At which thickness of a film with (110) faces does the mean nearest-neighbour distance of TiO2 (I4_1/amd) come to 1.8746 Å, within 0.0020 Å? Calculations with PBE, performed in CP2K, are used to answer this. Only the following settings can be evaluated: 4, 6.7, 9.3 and 12 Å.

The starting point is 4 Å. The result there is 1.8353 Å. The first run, at the extreme setting, fell short of the target. The search is thus confined to one side, and the next run, at 9.3 Å, gives 1.8749 Å. This is within the tolerance of the target, and the search ends.